The goal is a strain normal to the plane of −0.4 % for SnSiO4 (P2_1), with a tolerance of 0.1 %. We vary the biaxial strain in the (100) plane and calculate each case with PBE in VASP 6.6.1. Only a fixed set of settings can be run: -2, -1, +1 and +2 %.

We start at −1 %. The result is 0.3 %.

Here the result is too high. Since a crystal that is stretched in a plane usually gets thinner across it, we can tell where to look rather than guess. The next run uses +1 %, and it yields −0.4 %.

This is within the tolerance of the target, so the search ends after two runs.